We want the strain along [0001] under uniaxial stress that brings the volume per atom of AlN (P6_3/mmc) to 9.934 Å³, allowing 0.010 Å³ either way. Calculations with PBE in Quantum ESPRESSO settle this. We can only run the calculation at -2.4, -1.2, 0, +1.2 and +2.4 %.

At 0 %, the first run gives 9.996 Å³.

The value so far is too high. Since stretching a crystal usually gives it more volume, the next setting to try is -1.2 %, which gave 9.937 Å³.

That falls within the tolerance, which finishes the search after two runs.